The goal: among 14 crystals of three elements, find an effective hole mass of 1.4 mₑ. Within 0.1 mₑ is fine. The effective hole mass comes from PBEsol, run in VASP, candidate by candidate. Each candidate has a known band gap from earlier calculations. They are listed below.

```
candidate         structure  band gap (eV)
NbBiO4                 P2/c          2.219
TaNbO5                 Pmm2          1.922
In6AsP5                  Pm          0.362
Si3Ge3N8               P31c          3.537
Al3Ga2N5                R3m          2.826
Mg3ZnSe4                 Cm          2.006
Cs2NiF6               Fm-3m          1.645
BaW2S6                 C2/m          0.559
NaAgCl2               P-3m1          1.477
TlPbBr3    cubic perovskite          1.375
Zr4SeO7                Pmm2          1.158
CaPbSe2                R-3m          1.272
CaHfO3             P6_3/mmc          3.683
GdLuO3                P-3m1          3.211
```

In crystals of three elements, earlier results link the two. A larger band gap mostly means a larger effective hole mass. We let that steer the choice.

First candidate: Zr4SeO7. Result: 0.9 mₑ.

Too low. So next we want a larger band gap. That's Cs2NiF6, at 1.645 eV. It gives 4.3 mₑ.

Put a straight line through the last two results. It puts the target at a band gap of about 1.230 eV. Of those left, CaPbSe2 comes closest, at 1.272 eV. It gives 0.3 mₑ.

The straight line through the last two results hits the target near 1.375 eV in band gap. Of the crystals left, TlPbBr3 is nearest, with 1.375 eV. It comes out at 0.1 mₑ.

With TlPbBr3 we drifted away from the target. So there's more to it than the band gap. Let's continue. To bring the value up, NaAgCl2 follows, whose band gap of 1.477 eV is larger. Result: 1.3 mₑ.

So this is the crystal we were looking for.